### A hunt through crystals of space group Cmmm that contain platinum for a given degree of spin polarisation near the Fermi level

Among 8 crystals of space group Cmmm that contain platinum, we seek one whose degree of spin polarisation near the Fermi level is 22.6 %, within 2.0 %. Calculations with PBEsol in GPAW 26.7.0 check the candidates one at a time.

Earlier calculations supply one number per candidate: its mean nearest-neighbour distance. The table gives these numbers.

| candidate | mean nearest-neighbour distance (Å) |
|---|---|
| Co2NiPt | 2.527 |
| Fe2NiPt | 2.568 |
| CoNiPt2 | 2.609 |
| Mn2NiPt | 2.606 |
| Fe2PdPt | 2.657 |
| Ni3Pt | 2.543 |
| MnPt7 | 2.717 |
| Fe3Co4Pt | 2.431 |

Earlier results give a useful hint, at least for crystals of space group Cmmm that contain platinum. The mean nearest-neighbour distances and degrees of spin polarisation near the Fermi level mostly move in opposite directions. So a candidate with a larger mean nearest-neighbour distance likely has a lower degree of spin polarisation near the Fermi level. The first candidate is CoNiPt2. Its degree of spin polarisation near the Fermi level comes out at 60.3 %. Too high. MnPt7 has a larger mean nearest-neighbour distance, namely 2.717 Å, so it comes next. It gives 22.5 %. That is close enough to 22.6 %. The search among the crystals ends here.